A search was undertaken among 15 crystals of space group R3m for a mean nearest-neighbour distance of 2.471 Å, within 0.030 Å. Candidates are treated individually, with PBE+D3(BJ) in VASP.

For all candidates the mean atomic mass is available in advance. The values are as follows.

```
candidate    mean atomic mass (u)
Nb3SnS8                        54
GaSbTe2S                       96
GaSbAsN                        70
MoSnSe2S2                      73
InBSbAs                        81
GaInSe2                        86
ScSb3Te6                      118
Sb3AsTe5S                     111
Mg2PBr                         40
SnAs2P2I2                      83
GaSbTe3                       115
AlGaSbAs                       73
GaTe                           99
ScBi2SbTe6                    135
Sc2Sb2Te5Se                   105
```

Within crystals of space group R3m, earlier results suggest that the mean nearest-neighbour distance is mostly larger where the mean atomic mass is higher. The candidates are chosen with this in mind.

The search started from Sc2Sb2Te5Se, for which the calculated mean nearest-neighbour distance is 2.891 Å.

Since the value exceeds the target, the next candidate was chosen with a lower mean atomic mass. This is Nb3SnS8, at 54 u, and the result was 2.476 Å.

The result matches the target of 2.471 Å, so this is the crystal that was looked for.